# Finding the pressure that gives Au (fcc) the Grüneisen parameter we want

The question was at which pressure the Grüneisen parameter of Au (fcc) reaches 3.235, within 0.010. I answered it with PET-OMAD-S calculations in UPET. Only 0, 1.5, 3, 4.5 and 6 GPa are available as settings for these runs.

Starting at 0 GPa, the calculation gave 3.353. After the first result came back too high at an end of the range, the search could only go one way. 1.5 GPa was next in line and returned 3.328.

A straight line through the last two runs reaches the target at about 7.1 GPa. The nearest setting available is 6 GPa, which gave 3.161. Drawing a straight line through the last two results puts the target near 4.0 GPa, so I went to the closest setting, 4.5 GPa, and got 3.239. That was close enough, so the search ended after four runs.